Finding the thickness of a hydrogen-capped film with (100) faces that gives Si3Sn (Pmn2_1) a chosen minimum direct gap

I tried to determine the thickness of a hydrogen-capped film with (100) faces at which Si3Sn (Pmn2_1) reaches a minimum direct gap of 1.60 eV, allowing a deviation of 0.05 eV. All runs were done with BLYP in VASP. Before these calculations, I had relaxed the crystal structures with r2SCAN. Only 4, 6, 8.1 and 10.1 Å could be used as settings in my runs.

I started at 10.1 Å and got 1.17 eV. I began with the extreme setting, but the value it gave was too low. All remaining settings lay on one side of it. With 6 Å I obtained 1.57 eV. Since this lies within the tolerance, I took it as the final result and stopped.